Among 9 crystals that contain niobium, the aim is to find one whose formation energy is -3.09 eV/atom, within 0.10 eV/atom. Each candidate is calculated in turn with PBE using GPAW. The following values of mean nearest-neighbour distance come from earlier calculations on the candidates.

```json
[
  {"candidate": "NbW2Si6", "structure": "Fmmm", "mean nearest-neighbour distance (Å)": 2.640},
  {"candidate": "Y2TaNbO8", "structure": "Immm", "mean nearest-neighbour distance (Å)": 2.031},
  {"candidate": "TaNbW2", "structure": "P4/mmm", "mean nearest-neighbour distance (Å)": 2.806},
  {"candidate": "NbW7", "structure": "C2/m", "mean nearest-neighbour distance (Å)": 2.759},
  {"candidate": "NaLiNbPS6", "structure": "R3", "mean nearest-neighbour distance (Å)": 2.210},
  {"candidate": "Sr2HfNbO6", "structure": "P4/mmm", "mean nearest-neighbour distance (Å)": 2.211},
  {"candidate": "NbWSi4", "structure": "P4/mmm", "mean nearest-neighbour distance (Å)": 2.655},
  {"candidate": "TiNbVN3", "structure": "C2/m", "mean nearest-neighbour distance (Å)": 2.084},
  {"candidate": "Ti2TaNbN4", "structure": "P2/m", "mean nearest-neighbour distance (Å)": 2.148}
]
```

In earlier results for crystals that contain niobium, mean nearest-neighbour distance and formation energy have mostly risen together, a larger mean nearest-neighbour distance going with a higher formation energy. This helps decide which candidate to try. Starting with NbW2Si6, the formation energy comes out at -0.38 eV/atom. Too high, so Y2TaNbO8 is tried next, with a smaller mean nearest-neighbour distance of 2.031 Å. Its result is -3.09 eV/atom. This is the crystal the search was looking for, found after two runs.